This section determines the biaxial strain in the (001) plane required for MgZnTe2 (P-4m2) to reach a mean nearest-neighbour distance of 2.6723 Å within 0.0006 Å. All runs were performed in GPAW at the PBEsol level. No settings other than -0.5, 0, +0.5 and +1 % are accessible in the calculations.

The first run, at +1 %, gave 2.6836 Å. As the result is too high and stretching a crystal usually moves its atoms apart, the search was moved accordingly. With +0.5 %, 2.6797 Å was obtained. A straight line through the last two runs reaches the target at about −0.45 %. The nearest available setting, −0.5 %, gave 2.6719 Å. This is within the tolerance of the target, and the search was ended after three runs.